Tuning the mean nearest-neighbour distance of PbTe (rock salt) by share of Te replaced by Se

For PbTe (rock salt), the share of Te replaced by Se is sought at which the mean nearest-neighbour distance equals 3.101 Å within 0.009 Å. All runs use PBE in VASP. Of all possible settings, only 0, 25, 50, 75 and 100 % are covered by calculations.

Starting at 25 % yields 3.241 Å. The result exceeds the target. To find the direction, a second run follows at 0 % and yields 3.280 Å. The last step went the wrong way, so the next run is on the other side, at 50 %. It gives 3.199 Å. The direction was right but the step too small. At 100 %, further on, the result is 3.104 Å. That result meets the target of 3.101 Å within the tolerance, so no further runs are needed.